We look for the pressure at which Al2Cu9Ru (P-3m1) has a change in volume per atom of -5.158 %, within 0.200 %. All runs use PBEsol in VASP. Calculations can be run at 2.5, 5, 7.5 and 10 GPa and at no other settings.

The first result, at 2.5 GPa, is -1.447 %.

Result of the first run: too high, at the end of the range of settings. The search therefore continues on the one remaining side, with 7.5 GPa, which gives -4.040 %.

A linear estimate from the last two runs puts the target near 9.7 GPa. We run at 10 GPa, the closest available setting, and get -5.202 %.

This is close enough to the target, and the search ends after three runs.